## Setting the uniaxial stress of LaLuO3 (P3m1) through the strain along [11-20] under uniaxial stress

The aim is to find the strain along [11-20] under uniaxial stress at which LaLuO3 (P3m1) has a uniaxial stress of 0.22 GPa, to within 0.04 GPa. Calculations use PBEsol in VASP 6.6.1. The available settings are -1.5, -0.75, +0.75 and +1.5 %. No other settings can be run.

At -0.75 %, the first run gives -0.16 GPa. So far the value is too low. We know that more stretching needs more tensile stress. The search therefore moves to +1.5 % and obtains 0.55 GPa. Drawing a straight line through the last two results gives about +0.45 %. At +0.75 %, the nearest setting, the result is 0.23 GPa. The target is met within the tolerance, and the search is complete.